Our task is to find, among 11 films that contain cadmium, a crystal whose electron affinity is 4.307 eV, within 0.050 eV. We use HSE06 in VASP 6.6.1 and calculate one candidate after another. Before these calculations, the crystal structures had been relaxed with a different method, r2SCAN.

The table below lists the band gap for each candidate, taken from earlier calculations.

```
candidate          crystal structure    film  band gap (eV)
ZnCd4Te4Se(11-20)                R3m   6.7 Å           2.28
Be4CdSe2S3(11-20)                R3m   5.4 Å           3.40
Cd3Se2S(001)                    Immm  11.8 Å           0.55
MgZn2CdS4(010)                    Cm   5.9 Å           3.66
BeCdHgSe3(11-20)                P3m1   8.1 Å           2.20
CdHgSeS(11-20)                  P3m1   6.4 Å           2.35
CdPb4Te4S(11-20)                 R3m   8.8 Å           1.61
CdPb4Te5(110)                   I4/m  21.2 Å           1.00
ZnCd4Te5(11-20)                  R3m   9.1 Å           2.23
CdSb(001)                       Pbca   8.5 Å           1.35
MgCd3O4(010)                    Amm2  12.9 Å           1.69
```

Earlier results tell us something useful about films that contain cadmium: when the band gap is larger, the electron affinity is mostly smaller. This guides which candidate we pick. For CdPb4Te4S(11-20), the first one we try, the electron affinity is 3.561 eV. Too low. So we look for a smaller band gap and choose Cd3Se2S(001), at 0.55 eV. Its result is 4.944 eV. The linear estimate from the last two results is a band gap of about 1.04 eV. Among those left, CdPb4Te5(110) is nearest at 1.00 eV, and its result is 3.849 eV. This search ends without finding the crystal we wanted. According to the results so far and the rule we used to choose candidates, its band gap should lie between 0.55 eV and 1.00 eV. None of the untried candidates has a band gap in that range. Over all three runs, the closest result was the one for CdPb4Te5(110), at 3.849 eV.